# Which biaxial strain in the (001) plane gives the wanted density for TiTaN2 (P4/mmm)

Target: a density of 10.588 g/cm³ for TiTaN2 (P4/mmm), within 0.030 g/cm³. The setting to vary is the biaxial strain in the (001) plane. All runs use PBEsol in Quantum ESPRESSO 7.5. Settings are fixed in advance. They are 0, +1, +2 and +3 %, and runs are possible at these only.

The opening run uses 0 %. It yields 10.739 g/cm³.

The value so far is too high. It is known that stretching a crystal usually lowers its density. The next setting is therefore +2 %. It gives 10.393 g/cm³.

A linear estimate from the last two runs points to about +0.9 %. The closest setting that can be used is +1 %. The result there is 10.569 g/cm³.

That is close enough to 10.588 g/cm³. No further runs are needed.